My goal was a volume per atom of 9.523 Å³ for ZrV5CN5 (P3m1), within 0.020 Å³, by adjusting the biaxial strain in the (0001) plane. I did the calculations in UPET 0.3.1 at the PET-OMat-S level. Runs are possible only at -1, 0, +1 and +2 %.

My first run, at 0 %, gave 9.262 Å³. The last result was too low, and since stretching a crystal usually gives it more volume, +1 % was the sensible next setting. That run gave 9.397 Å³. A straight line through the last two runs reaches the target at about +1.9 %. The nearest setting I could use was +2 %, and it gave 9.529 Å³. That falls within the tolerance, so I did not need further runs. It took three runs in all.